The aim is to find the strain along [0001] under uniaxial stress at which the minimum direct gap of GeTe (R3m) reaches 0.91 eV, to within 0.01 eV. This is determined from calculations with r2SCAN in the unnamed code. The settings open to calculation are limited to 0, +1.2, +2.4 and +3.6 %.

The initial calculation, at +2.4 %, returns 0.95 eV.

Too high, but with only one point the direction is unclear. A second run at +1.2 % gives 0.91 eV.

This meets the target within the tolerance, so the search is complete after two runs.